Runs with LDA in GPAW determine the biaxial strain in the (001) plane at which SiGe3O8 (Immm) has a density of 5.936 g/cm³, within 0.020 g/cm³. Runs are possible at -3, -2, -1 and 0 % only.

Starting at 0 %, the calculation gives 5.841 g/cm³. So far the result is too low, and stretching a crystal usually lowers its density. The next run therefore uses −1 % and yields 5.946 g/cm³. This result is close enough to 5.936 g/cm³, and the search ends after two runs.